In search of the right strain along a shortest lattice vector under uniaxial stress: the band gap of SnPbCl4 (single layer)

My question here is simple: what strain along a shortest lattice vector under uniaxial stress brings the band gap of SnPbCl4 (single layer) to 2.188 eV, give or take 0.006 eV? To find out, I ran PBEsol calculations in GPAW 26.7.0. I could only run the calculations at 0, +1, +2 and +4 %, so the answer has to come from those settings.

My first run, at 0 %, gives 2.315 eV. At the edge of the available range, the first setting gives a value above the target. The search is thus restricted to one side. Setting +2 % is tried next and yields 2.251 eV. By a straight line through the last two points, the target should lie around +4.0 %. At +4 %, the nearest setting, the result is 2.185 eV. That result lies within the tolerance, so three runs were all it took.